The goal is a band gap of 0.984 eV, within 0.007 eV, for Al4B3P7 (Cm). The setting to adjust is the biaxial strain in the (001) plane, and each run uses RPBE in Quantum ESPRESSO 7.5. Before these calculations, the structures had been relaxed with another method, PBE. You may choose from -0.5, 0, +0.5 and +1 %, and no other settings are possible.

Starting at -0.5 %, the result is 0.890 eV. Since the starting setting was an extreme one and its result came out too low, the search can only move in one direction. Trying 0 % gives 0.927 eV. The last two runs, joined by a straight line, point to about +0.77 %. At +1 %, the nearest setting available, the result is 1.030 eV. Next, a linear estimate from the last two runs gives about +0.55 %, so the run is made at +0.5 %. It gives 0.982 eV. The target of 0.984 eV is now met within the tolerance, and the search is complete.